Question for this entry: at which pressure does the density of Cs6ZnCoCl10 (I-42m) come to 4.10 g/cm³ (within 0.04 g/cm³)? I answer it with PBEsol runs in GPAW. I can only run the calculations at 0, 1.5, 3 and 4.5 GPa.

First setting tried: 0 GPa. Result: 3.55 g/cm³. The current value is too low, and pressure raises the density. That points me to 1.5 GPa, which came out at 3.88 g/cm³.

Drawing a straight line through the last two points puts the target near 2.5 GPa. At 3 GPa, the nearest available, the result is 4.11 g/cm³. Good enough: the result is within tolerance, and I made three runs in total.

For the record, these are all the runs in the order they were made.

| pressure (GPa) | density (g/cm³) |
|---|---|
| 0 | 3.55 |
| 1.5 | 3.88 |
| 3 | 4.11 |